**Screening films with (101) faces for a specified minimum direct gap**

Which of these 10 films with (101) faces reaches a minimum direct gap of 0.780 eV, within 0.100 eV? Candidates are calculated singly with PBEsol in the unnamed plane-wave code.

Start from mean nearest-neighbour distance, known for each candidate from earlier calculations.

| candidate | crystal structure | film | mean nearest-neighbour distance (Å) |
|---|---|---|---|
| Ge3S2O4(101) | – | 7 Å, S at the surface | 1.9476 |
| NaMgAs(101) | P4/nmm | 11.2 Å | 2.7450 |
| GeO2(101) | rutile | 12.1 Å | 1.8286 |
| TiO2(101) | I4_1/amd | 7.0 Å | 1.8479 |
| SiO2(101) | P4_12_12 | 12.3 Å | 1.6224 |
| LiCuS(101) | P4_2/mmc | 9.5 Å | 2.3166 |
| ZrO2(101) | P4_2/nmc | 8.8 Å | 2.0696 |
| Zr5Se2O8(101) | – | 15 Å, Se at the surface | 2.1829 |
| SrAlGaSe4(101) | P4/nbm | 7.2 Å | 2.4379 |
| LaNbO4(101) | I4_1/a | 4.9 Å | 1.9156 |

Earlier results for films with (101) faces show that a larger mean nearest-neighbour distance mostly goes with a smaller minimum direct gap. This guides the choice.

1. Calculating TiO2(101) first yields a minimum direct gap of 3.249 eV.
2. To bring the value down, we choose a larger mean nearest-neighbour distance. LiCuS(101) has 2.3166 Å and gives 0.835 eV.

This is the one looked for. It agrees with 0.780 eV within the tolerance.